A crystal with a given effective electron mass among single layers

We search 10 single layers for an effective electron mass of 0.229 mₑ, allowing 0.010 mₑ. One candidate at a time is calculated with LDA in CP2K 2026.2. Before the search, the minimum direct gap of each candidate is known from previous calculations, as listed below.

| candidate | minimum direct gap (eV) |
|---|---|
| Ga4Se3S | 2.2 |
| InS | 2.0 |
| SnS2 | 1.8 |
| PbO | 2.8 |
| Ga3P2N | 1.1 |
| Mg2ZnCl6 | 5.2 |
| Bi2Te2S | 1.2 |
| SnO2 | 3.2 |
| Sn2BiSb3Te8 | 0.8 |
| SnSe2 | 1.1 |

Guide for the search: in earlier results for single layers, a larger minimum direct gap mostly came with a larger effective electron mass. The calculation for PbO, the first candidate, gives 0.371 mₑ. This is too high, so the next candidate has a smaller minimum direct gap: Bi2Te2S, at 1.2 eV. It gives 0.101 mₑ. Linear estimate for the minimum direct gap: about 2.0 eV. The nearest remaining candidate, InS at 2.0 eV, gives 0.225 mₑ. InS meets the target with 0.225 mₑ.